Goal: a density of 6.17 g/cm³ (within 0.01 g/cm³) for PdSeS (Pca2_1), to be reached by adjusting the biaxial strain in the (010) plane. All runs used rev-vdW-DF2 in VASP. Runs were possible only at -1.5, 0, +1.5 and +3 %.

Run 1 was made at 0 % and gave 5.96 g/cm³.

Too low. With only one point the direction was not known, so a second run followed at +3 %, giving 6.17 g/cm³.

The result lay within the tolerance, so the search stopped there.